Setting the density of SnF2 (P4_12_12) through the choice of biaxial strain in the (110) plane

Which biaxial strain in the (110) plane gives SnF2 (P4_12_12) a density of 4.32 g/cm³, within 0.01 g/cm³? Runs with PBE in GPAW 26.7.0 settle it. Only -1, 0, +1 and +2 % are available as settings for the runs.

The run at +2 % comes first and returns 4.24 g/cm³. The current result is too low. Because stretching a crystal usually lowers its density, the step goes to +1 %. It gives 4.32 g/cm³. That meets the target 4.32 g/cm³ within the tolerance. Search complete after two runs.